Question: at which pressure does the volume per atom of Cu (fcc) reach 11.708 Å³, within 0.020 Å³? Calculations with PBE in GPAW are used to find out. We can set up runs at 0, 1.5, 3, 4.5 and 6 GPa and at no other setting.

First run at 0 GPa: 12.078 Å³. So far the value is too high. Known from physics: pressure lowers the volume per atom. Next run uses 1.5 GPa and gives 11.952 Å³. On a linear estimate the target lies at about 4.4 GPa. The closest setting that can be run is 4.5 GPa: 11.719 Å³. Close enough to 11.708 Å³. Stopped after three runs.